## The share of Al replaced by In that gives AlSb (zinc blende) a chosen band gap

The target is a band gap of 1.1 eV for AlSb (zinc blende), with a tolerance of 0.1 eV. The setting varied is the share of Al replaced by In. Each run uses LDA in Quantum ESPRESSO 7.5. Runs were possible only at the settings 0, 25, 50, 75 and 100 %.

We begin at 100 %. The result is 0.0 eV. Since the first setting lies at one end of the range, a result that is too low leaves only one side open. The search moves to 50 %. This run gives 0.5 eV. Moving further in the same direction, we run at 25 %. It returns 0.9 eV. The last change helped but was not enough. The next setting is 0 %, which gives 1.1 eV. This is close enough to the target value of 1.1 eV. The search therefore ends.